Screening films with (001) faces that contain titanium for a target density of states near the Fermi level

The question here is which of 9 films with (001) faces that contain titanium has a density of states near the Fermi level of 1.84 states/eV per atom, within 0.02 states/eV per atom. The density of states near the Fermi level is calculated one candidate at a time with r2SCAN in the unnamed plane-wave code.

The following table lists the mean nearest-neighbour distance of each candidate, taken from earlier calculations.

\begin{tabular}{lrrr}
\hline
candidate & crystal structure & film & mean nearest-neighbour distance (Å) \\
\hline
Ti(001) & fcc & 14.2 Å & 2.826 \\
Ti3V2Si10(001) & – & 11 Å, V at the surface & 2.464 \\
Ti2Mo5(001) & C2/m & 13.9 Å & 2.617 \\
TiAl4Mo(001) & C2/m & 12.1 Å & 2.651 \\
Ti3Ta2Si10(001) & – & 11 Å, Ta at the surface & 2.545 \\
Ti6CN5(001) & Cmmm & 6.4 Å & 2.065 \\
TiNiSi(001) & Pnma & 7.0 Å & 2.373 \\
ZrTiCu(001) & – & 11 Å, Ti at the surface & 2.700 \\
TiC(001) & rock salt & 17.2 Å & 2.129 \\
\hline
\end{tabular}

In earlier results for films with (001) faces that contain titanium, crystals with a larger mean nearest-neighbour distance were mostly found to have a higher density of states near the Fermi level. This is taken into account when selecting the next candidate.

1. We start with TiNiSi(001), which gives 0.94 states/eV per atom.
2. This is too low, so a crystal with a larger mean nearest-neighbour distance is next: Ti(001), whose mean nearest-neighbour distance is 2.826 Å. It gives 1.84 states/eV per atom.

This crystal is the one sought, and the search ends with two runs in total.